**Identifying, among crystals of space group P3m1 that contain nitrogen, a crystal with a given band gap**

To find which of 12 crystals of space group P3m1 that contain nitrogen reaches a band gap of 2.620 eV to within 0.200 eV, candidates were calculated in turn using SCAN as implemented in GPAW 26.7.0. The atomic positions and cell shapes had been optimized beforehand with r2SCAN.

The candidates are listed below together with their known mean atomic masses.

| candidate | mean atomic mass (u) |
|---|---|
| Ga3InN4 | 48 |
| Al5BN6 | 19 |
| MgHfN2 | 58 |
| ZrHfTiN3 | 60 |
| GaBN2 | 27 |
| MgTiN2 | 25 |
| MgZrN2 | 36 |
| AlB2N3 | 15 |
| GaAlN2 | 31 |
| InBSbN | 65 |
| InBAsN | 54 |
| Al3AsPN | 33 |

In earlier results for crystals of space group P3m1 that contain nitrogen, the band gap mostly falls as the mean atomic mass rises, and this relation guided which candidate came next.

The first candidate is InBAsN, whose band gap comes out as 0.000 eV. Since the value falls short of the target, the next candidate is GaAlN2, whose mean atomic mass is lower at 31 u. Its result is 3.463 eV. Drawing a straight line through the last two points suggests a mean atomic mass of roughly 37 u, and MgZrN2, at 36 u, is the closest candidate left. Its value is 2.648 eV. Its result meets the target of 2.620 eV within the tolerance, which identifies it as the crystal sought.